Objective: the share of S replaced by Cl at which HfS2 (CdI2 type) has a lattice parameter c of 5.7914 Å, to within 0.0040 Å. Method: PBE+D3(BJ) as implemented in VASP. Calculations are available only at the following settings: 0, 5.56, 12.5 and 25 %.

The first run, at 25 %, gives 5.8456 Å. With the first result, obtained at the end of the range, exceeding the target, the remaining candidates all lie on one side. 12.5 % follows and yields 5.8223 Å.

Proceeding in the same direction to 5.56 % gives 5.7896 Å. This meets the target of 5.7914 Å within tolerance, and the search stops. An interpolated value of about 5.94 % corresponds to exactly 5.7914 Å.